At which pressure does the elastic constant C13 of NiAs (NiAs type) reach 142.13 GPa? A deviation of 1.00 GPa is allowed. The runs use PBEsol in VASP. The settings at which a calculation may be performed are restricted to 0, 2, 4 and 8 GPa.

The search begins at 0 GPa. There the value is 113.24 GPa.

The first run used a setting at one end of the range. Its result was too low. Only settings on one side remain. The next run uses 2 GPa. It gives 120.60 GPa.

A linear estimate puts the target near 7.9 GPa. The nearest setting available is 8 GPa. There the result is 142.30 GPa.

This is within the tolerance. The search ends here.